Picking one of the crystals that contain rubidium by its band gap

Question: which of 14 crystals that contain rubidium reaches a band gap of 2.8 eV, within 0.2 eV? Candidates are taken one by one and calculated with HSE06@PBE in GPAW. The crystal structures were relaxed beforehand with PBEsol, a different method from the one used for these values.

We already have the mean atomic mass for all candidates, as listed here.

```
candidate     structure  mean atomic mass (u)
Rb3AgBr4          Pm-3m                  85.5
Rb4PdPtC4          C2/m                  69.1
CsRbSnI3Br3          C2                 106.4
RbCl           P6_3/mmc                  60.5
RbKMg2F6         P4/mmm                  28.7
CsRbCa2Cl6       P4/mmm                  51.1
RbGeCl3          P2_1/m                  52.9
RbNaBr2          P4/mmm                  67.1
Rb2LuYMg8Sb8       C2/m                  80.2
RbBiS2             R-3m                  89.6
RbNaO            P4/nmm                  41.5
RbN3             P4/mmm                  31.9
RbKPtCl6          F-43m                  59.1
RbInS2            I-42d                  66.1
```

In previous results for crystals that contain rubidium, the band gap is mostly smaller when the mean atomic mass is higher. That trend guides which candidate to try.

Candidate 1 is RbN3. The calculation gives 5.0 eV. The result is too high. We move to a crystal with a higher mean atomic mass, RbGeCl3 (52.9 u), which gives 4.5 eV. Above the target. Next is Rb4PdPtC4, with a mean atomic mass of 69.1 u, which is higher. The calculation gives 2.2 eV. A straight line through the last two results puts the target at a mean atomic mass of about 64.9 u. Of the crystals left, RbInS2 comes nearest, at 66.1 u, and gives 2.8 eV. After four runs, RbInS2 meets the target of 2.8 eV with 2.8 eV.